### Finding the biaxial strain in the (0001) plane that gives YScAlN3 (P3m1) the wanted volume per atom

For YScAlN3 (P3m1), we search for the biaxial strain in the (0001) plane that gives a volume per atom of 11.83 Å³ within 0.01 Å³, calculating each setting with MACE-MPA-0 in MACE 0.3.16. Keep in mind that calculations are available only at 0, +0.5, +1 and +1.5 %, so the answer has to be one of these settings.

The first run, at +0.5 %, gives 11.64 Å³. So far the result is too low. Recall that stretching a crystal usually gives it more volume. Following that, we try +1 % next and obtain 11.74 Å³.

A straight line through the last two runs reaches the target at about +1.45 %. The nearest available setting is +1.5 %, which gives 11.83 Å³. With 11.83 Å³ at +1.5 %, we are within the tolerance, so the search ends here.